Crystals that contain magnesium and their elastic constants C13: finding the one we needed

Among 11 crystals that contain magnesium, we looked for a crystal whose elastic constant C13 came to 34 GPa, to within 1 GPa, running r2SCAN in VASP 6.6.1 for one candidate at a time. The table below gave the volume per atom for every candidate, taken from earlier calculations.

```
candidate   structure  volume per atom (Å³)
MgSe              R3m                  26.2
MgTe              R3m                  33.7
Mg3Se2S         I-4m2                  24.9
MgS          wurtzite                  22.6
Mg2SeS           P3m1                  24.3
MgCdHgSe3        P3m1                  28.2
KMgBi          P4/nmm                  33.6
MgHgSn2As4        I-4                  28.0
MgF2           rutile                  10.7
MgSnPbSe3        P3m1                  25.8
MgS               R3m                  22.6
```

Among crystals that contain magnesium, earlier results showed a larger volume per atom mostly going with a lower elastic constant C13, and that guided which candidate we picked.

The search began with MgS (wurtzite), at 44 GPa. With the result above the target, we chose MgSe, which had a larger volume per atom at 26.2 Å³, and got 34 GPa. So this was the crystal we had been looking for.